The question addressed here is at which strain along [0001] under uniaxial stress the uniaxial stress of MnCo (WC type) reaches 8.3 GPa, within 2.0 GPa, and it is answered by r2SCAN calculations in VASP. Calculations are available only at -3, -1.5, +1.5 and +3 %, so the answer can be given only in terms of these settings.

Starting at −1.5 %, the first run returns −7.7 GPa. It is established that more stretching needs more tensile stress. As the value found up to this point is too low, the search continued at +3 %, where the calculation gave 14.3 GPa.

Drawing a straight line through the two most recent runs places the target at roughly +1.8 %, so the next run is made at the nearest available setting, +1.5 %, and gives 7.4 GPa. Since this agrees with the target of 8.3 GPa within the tolerance, no further runs are needed.